# Adjustment of strain along [010] under uniaxial stress to set the minimum direct gap of Mg2GeSe2O2 (Cm)

Sought: the strain along [010] under uniaxial stress that gives Mg2GeSe2O2 (Cm) a minimum direct gap of 1.68 eV ± 0.01 eV. Method: HSE06@PBE. Program: GPAW. The calculations used structures previously relaxed with PBEsol. Calculations are available only at -4.5, -3, -1.5 and 0 %.

Starting at -3 %, the value obtained is 1.55 eV. Below target, direction unknown. A second run at -1.5 % gives 1.63 eV. A straight line through the last two results puts the target near -0.6 %. At 0 %, the nearest setting available, the value is 1.68 eV. The deviation from the target 1.68 eV is within the tolerance, so the search stops here.